To establish the biaxial strain in the (0001) plane that gives Zn2CdHgSe4 (P3m1) a density of 6.00 g/cm³, within 0.01 g/cm³, a series of PET-OMAD-S calculations is run in UPET. Calculations are available only at 0, +1, +2 and +3 %.

The search begins at 0 %, where the result is 6.23 g/cm³. The value obtained so far is too high. Since stretching a crystal usually lowers its density, the next setting is +2 %, which gives 6.07 g/cm³. The last two results, joined by a straight line, point to about +2.9 %. The nearest available setting is used, at +3 %, and gives 6.00 g/cm³. The result meets the target of 6.00 g/cm³ within the tolerance, so the search stops after three runs.